We search for the biaxial strain in the (010) plane at which the mean nearest-neighbour distance of TaReTe2S2 (Imm2) reaches 2.508 Å within 0.001 Å, computing each run with PBEsol in VASP 6.6.1. Runs are possible only at -1.5, 0, +1.5 and +3 %, and the search therefore stays within this set.

The first run, at -1.5 %, gives 2.494 Å.

The current value is too low. Since stretching a crystal usually moves its atoms apart, the search moves to 0 %, which gives 2.499 Å.

Drawing a straight line through the last two results, we expect the target at about +2.7 %. The run at +3 %, the nearest setting, yields 2.510 Å.

The runs at 0 % and +3 % enclose the target. We place the next run at +1.5 % and get 2.505 Å.

Neither +1.5 % nor +3 % gives a result within the tolerance, although the target of 2.508 Å lies between them and no setting exists in between. The closer of the two is +3 % with 2.510 Å. Drawing a straight line between both results, we estimate +2.4 %.